We sought, among 11 crystals of space group P-6m2, a crystal with a mean nearest-neighbour distance of 2.388 Å to within 0.020 Å. Candidates were calculated one after another with rev-vdW-DF2 using CP2K.

The mean atomic mass of each candidate is already known and is listed below.

```
candidate,mean atomic mass (u)
BaLiBi,118
WTeSe,130
MgSnSe2,75
BaPdAs,106
ScTaTe2Se2,107
TaCdSe2,113
TaPbSe2,137
WSbF,108
TaWN2,98
MoPF,49
NbMo3S8,53
```

Among crystals of space group P-6m2, a higher mean atomic mass has mostly been found together with a larger mean nearest-neighbour distance in earlier results, and the selection of candidates was guided accordingly.

We began with WSbF, for which the mean nearest-neighbour distance is 2.599 Å. As the result exceeds the target, we turned to a crystal with a lower mean atomic mass, namely MgSnSe2 (75 u), which yields 2.671 Å. The outcome for MgSnSe2 does not follow the rule of thumb, suggesting that the mean atomic mass accounts for only part of the variation. Since the result is too high, MoPF, whose mean atomic mass is lower at 49 u, was calculated next, giving 2.395 Å. As this value matches the target within the tolerance, the search ends with this crystal, after three runs in total.